Using SevenNet-l3i5 in SevenNet 0.13.0, candidates from 14 crystals that contain antimony are calculated in turn to find a maximum zone-centre phonon frequency without LO shift of 715.7 cm⁻¹, within 20.0 cm⁻¹. Earlier calculations give the volume per atom of every candidate:

```
candidate,structure,volume per atom (Å³)
CuSbSe2,R3m,26.9
Li2NbSbO6,R-3,11.0
In8AuSb,C222,27.5
AlBSbAs,P3m1,21.2
Ga3Sb2P,Imm2,26.3
Ga2InSbAs2,P3m1,27.6
TaNb3Ge4Sn2Sb2,I4mm,19.1
MnFeSb2O6,R3,13.2
K3SbO3,I-43m,22.5
Li2BiSbTe4,Pmma,30.0
LaSbO4,Cmc2_1,14.0
TaPb2SbO6,Fm-3m,15.3
AlGa4InSb6,P3m1,31.1
Al2GaSb2As,Cm,28.0
```

For crystals that contain antimony, earlier calculations found a lower maximum zone-centre phonon frequency without LO shift mostly where the volume per atom is larger. The next candidate is picked on that basis.

The search begins with Li2NbSbO6, whose maximum zone-centre phonon frequency without LO shift is 809.0 cm⁻¹. That is too high, so the next candidate should have a larger volume per atom: LaSbO4, with 14.0 Å³, which gives 707.2 cm⁻¹. The search ends here, with this crystal as the answer.